## Finding the pressure at which CoCu (Cmmm) has the desired lattice parameter c

At what pressure does the lattice parameter c of CoCu (Cmmm) reach 4.0879 Å, within 0.0070 Å? This is determined by calculations with PBEsol in VASP 6.6.1. Only the settings 0, 5, 10 and 20 GPa are available for runs.

The first run, at 0 GPa, gives 4.1753 Å. It is known that pressure usually shortens the lattice parameters. With the current value too high, this points to 10 GPa as the next setting, which gives 4.0906 Å. The result lies within the tolerance of the target value, so the search is complete after two runs.